This search looks for the biaxial strain in the (001) plane that brings the density of Al2InAs2N (I-4m2) to 4.785 g/cm³. A deviation of up to 0.005 g/cm³ is accepted. All runs use r2SCAN in VASP 6.6.1. Calculations could be carried out at -1, 0, +1 and +2 % and at no other settings.

At 0 %, the calculation yields 4.819 g/cm³.

The result so far is too high. It is known that stretching a crystal usually lowers its density. The next run therefore uses +2 %. It gives 4.750 g/cm³.

The last two runs suggest, on a straight line, a setting of about +1.0 %. The closest available choice is +1 %, which gives 4.785 g/cm³.

The result falls within the tolerance. In total, the search took three runs.